The task: find, among 10 films that contain zirconium, one with an ionisation energy of 7.490 eV, to within 0.100 eV. Each candidate is calculated separately with PBEsol in CP2K. Each candidate's band gap has been calculated before. The values are listed below.

```
candidate	crystal structure	film	band gap (eV)
ZrNF(001)	P2_1/c	5.3 Å	1.63
ZrSiO4(101)	I4_1/a	12.9 Å	3.54
ZrCu2WO6(11-20)	R-3	5.2 Å	1.70
BaSrZrTiO6(100)	I-4	5.7 Å	3.62
ZrSiN2F2(010)	Fdd2	9.8 Å	2.86
ZrHfO4(010)	Pc	5.2 Å	3.86
ZrTiO4(001)	P2_1	15.3 Å	2.50
ZrGeO4(001)	I4_1/a	5.3 Å	3.48
Zr2Hf3O10(001)	–	8 Å, Zr at the surface	3.06
BaSrZr2O6(100)	I-42m	11.6 Å	3.43
```

We use a trend from earlier results. In films that contain zirconium, the ionisation energy is mostly higher when the band gap is larger.

1. For Zr2Hf3O10(001), the first candidate, the ionisation energy is 5.089 eV.
2. This is too low. So the next crystal should have a larger band gap. We take ZrHfO4(010), with band gap 3.86 eV. It gives 7.445 eV.

The result is within the tolerance of the target. We have found the crystal.